The question is at which biaxial strain in the (0001) plane the density of SrCN2 (R-3m) reaches 3.162 g/cm³, within 0.007 g/cm³. I answered it with PBEsol calculations in VASP. Calculations can only be done at -1.6, -0.8, 0, +0.8 and +1.6 %.

The first run is at 0 % and gives 3.130 g/cm³. So far the value is too low. The next setting follows from the fact that stretching a crystal usually lowers its density, which points to -0.8 %. Its result is 3.164 g/cm³. That is within the tolerance, so the search stops here. Between the calculated points, 3.162 g/cm³ would be hit at about -0.753 %.